The aim is a crystal with a band gap of 3.80 eV, within 0.10 eV, chosen from 11 films with (010) faces. Candidates are calculated one by one with PBEsol in VASP. The table below lists the mean nearest-neighbour distance of every candidate, taken from earlier calculations.

| candidate | crystal structure | film | mean nearest-neighbour distance (Å) |
|---|---|---|---|
| NaSc2AgO4(010) | C2/m | 8.0 Å | 2.06 |
| CaCdS2O8(010) | Amm2 | 6.9 Å | 1.62 |
| Hf2Al3Cu(010) | Cm | 4.3 Å | 2.67 |
| Zn2SiO4(010) | Pbam | 4.7 Å | 1.82 |
| GaInAsP(010) | Pm | 18.3 Å | 2.42 |
| Zr3Si3N6Cl2F4(010) | – | 7 Å, Cl at the surface | 1.80 |
| Mn3AuPd2(010) | Cmmm | 6.0 Å | 2.68 |
| Al4Ga3In2N9(010) | – | 14 Å, In at the surface | 1.92 |
| Cd3Se2S(010) | Cmc2_1 | 11.0 Å | 2.53 |
| WMo3(010) | Cmmm | 6.7 Å | 2.65 |
| VMnB2(010) | Amm2 | 9.0 Å | 1.95 |

Earlier results for films with (010) faces show that those with a larger mean nearest-neighbour distance mostly have a smaller band gap. I use this to guide my choice.

My first choice is VMnB2(010), with a result of 0.00 eV. The result is too low. The next candidate should have a smaller mean nearest-neighbour distance, so I take CaCdS2O8(010), with 1.62 Å, and obtain 3.86 eV. That is within the tolerance, so this is the crystal I was looking for.